For ZrO2 (P4_2/nmc), the goal is a lattice parameter c of 5.13 Å, with a tolerance of 0.01 Å. The setting to vary is the pressure, and each run is a PET-OMAD-S calculation in UPET. The available runs cover 0, 2, 4 and 6 GPa and nothing in between.

The first run, at 0 GPa, gives 5.18 Å. It is known that pressure usually shortens the lattice parameters. With the current value too high, the search moves to 4 GPa and obtains 5.13 Å. With the target reached within the tolerance, no further runs are needed. In total the search took two runs.